The goal is a work function of 3.150 eV for Ti4CN3 (P4/mmm), within 0.001 eV. The setting varied is the thickness of a film with (110) faces. Calculations use PBE in Quantum ESPRESSO 7.5. Runs are possible only at the following settings: 4.3, 6.4, 8.5 and 10.7 Å.

Run one uses 6.4 Å. It yields 3.127 eV. The first value falls short of the target. To find the direction, a second run is made at 4.3 Å. Its result is 2.873 eV. The direction was wrong. A run at 8.5 Å, on the opposite side, follows. The result is 3.150 eV. The target of 3.150 eV is reached within the tolerance. The search stops after three runs.